We searched 11 crystals that contain aluminium for a minimum direct gap of 0.8 eV within 0.1 eV, calculating one candidate at a time with PBE+SOC in GPAW. These calculations use structures relaxed with PBEsol.

Listed below is the mean atomic mass of each candidate, already known:

| candidate | structure | mean atomic mass (u) |
|---|---|---|
| AlN | wurtzite | 20 |
| GaAlAs2 | Pmn2_1 | 62 |
| AlAs | wurtzite | 51 |
| AlGa2P3 | Cm | 43 |
| AlIn2As3 | I-4m2 | 80 |
| Al2BN3 | P3m1 | 18 |
| GaAlN2 | P3m1 | 31 |
| AlGa2BN4 | P-42m | 29 |
| Sc2AlN3 | P-3m1 | 26 |
| YScAlN3 | Imm2 | 34 |
| Al2GaN3 | P3m1 | 28 |

Earlier results for crystals that contain aluminium show that those with a higher mean atomic mass mostly have a smaller minimum direct gap, which guides the choice.

For AlGa2BN4, the first candidate, the result is 3.0 eV.

Too high. Next is GaAlAs2, with the higher mean atomic mass of 62 u, giving 1.1 eV.

Since the value is too high, we pick AlIn2As3 with its higher mean atomic mass (80 u) and obtain 0.2 eV.

The search ends without a match. The results so far and the search rule put the wanted mean atomic mass between 62 u and 80 u, and no untried candidate falls in that range. The closest result was that of GaAlAs2, at 1.1 eV.